The aim is to find which of 12 crystals of space group P2/m has an effective electron mass of 0.806 mₑ, within 0.020 mₑ. The effective electron mass is calculated with r2SCAN in VASP, one candidate at a time. The geometries of the crystals come from an earlier relaxation with PBEsol.

Earlier calculations provide the band gap for every candidate. These values are collected in the following table.

\begin{tabular}{lr}
\hline
candidate & band gap (eV) \\
\hline
Sc2InBN4 & 0.660 \\
NaLaMg4As4 & 1.221 \\
Ga5InN6 & 0.543 \\
Y2ScInN4 & 1.199 \\
NaLaMg4P4 & 1.300 \\
YSc2AlN4 & 0.669 \\
Li4LaNbN4 & 1.159 \\
Hf3GeO8 & 3.082 \\
Ti3GeO8 & 2.023 \\
NaLaMg4Bi4 & 0.764 \\
MgScSe2I & 1.384 \\
NaLaMg4Sb4 & 0.817 \\
\hline
\end{tabular}

The search is guided by a trend seen in earlier results for crystals of space group P2/m, where a larger band gap mostly comes with a larger effective electron mass.

1. The first calculation, for NaLaMg4P4, yields an effective electron mass of 0.466 mₑ.
2. The result lies below the target, so the next choice is Ti3GeO8, with a larger band gap of 2.023 eV. This gives 0.814 mₑ.

This is the crystal the search was looking for, so no further candidates need to be checked.